## Dependence of the mean nearest-neighbour distance of Si6Ge3Sn7 (Pm) on biaxial strain in the (010) plane

Calculations with PET-MAD-S 1.6 in UPET were used to establish at which biaxial strain in the (010) plane the mean nearest-neighbour distance of Si6Ge3Sn7 (Pm) comes to 2.5490 Å, with a tolerance of 0.0020 Å. Only the settings -1.5, 0, +1.5 and +3 % can be used for the runs.

Starting at 0 % gave 2.5320 Å. Because stretching a crystal usually moves its atoms apart, a result that is too low indicates on which side the next setting lies. +1.5 % was therefore run, giving 2.5480 Å. This is within the tolerance of the target, and the search was ended after two runs.